# Searching among crystals of space group R3m for a chosen volume per atom

Task: among 10 crystals of space group R3m, locate one whose volume per atom lies within 0.400 Å³ of 23.528 Å³. Each candidate gets its own PBEsol calculation in GPAW 26.7.0. We already have the mean atomic mass of each candidate, listed here:

| candidate | mean atomic mass (u) |
|---|---|
| Cd2BiCl | 117 |
| ZnAlPS | 39 |
| GaBAs2 | 58 |
| In3Au2Sn | 143 |
| TiCdSb2 | 101 |
| HfVWC2 | 87 |
| ZnSnTe3 | 113 |
| AgAuCl2 | 94 |
| GeSnCS | 59 |
| AlGa4In3As8 | 78 |

Among crystals of space group R3m, a higher mean atomic mass mostly goes with a larger volume per atom, according to earlier results. The search uses this to pick candidates.

Starting candidate GeSnCS. Result: 18.892 Å³.

We need a higher value and turn to HfVWC2, with a higher mean atomic mass of 87 u. It returns 11.857 Å³.

This does not fit the rule of thumb: HfVWC2 lands further from the target. Other things besides the mean atomic mass matter, so we keep searching. Since the value is too low, we try In3Au2Sn, which has a higher mean atomic mass (143 u). Result: 23.544 Å³.

This crystal is the one the search looks for, so it stops here.